### Identification of a crystal with a specified band gap among crystals that contain calcium

revPBE calculations in Quantum ESPRESSO are used to identify, among 8 crystals that contain calcium, a crystal whose band gap equals 1.68 eV within 0.08 eV. One candidate is calculated at a time. The table below lists the previously known mean atomic mass of each candidate.

```
candidate         structure  mean atomic mass (u)
CaMgS2                 R-3m                 32.13
CaS               rock salt                 36.07
CaSe              rock salt                 59.52
CaSnO3     cubic perovskite                 41.36
CaHfO3     cubic perovskite                 53.31
Ca2TaAlO6            P4/mmm                 38.41
CaO               rock salt                 28.04
CaTe              rock salt                 83.84
```

Earlier results for crystals that contain calcium show that a higher mean atomic mass mostly goes with a smaller band gap, and this trend is used to guide the choice of candidates.

Calculation of the first candidate, CaHfO3, gives 3.75 eV. The value exceeds the target, so a candidate with a higher mean atomic mass is chosen. For CaTe (83.84 u), 1.70 eV is obtained. The target of 1.68 eV is thus met by this crystal, and no further candidates were examined.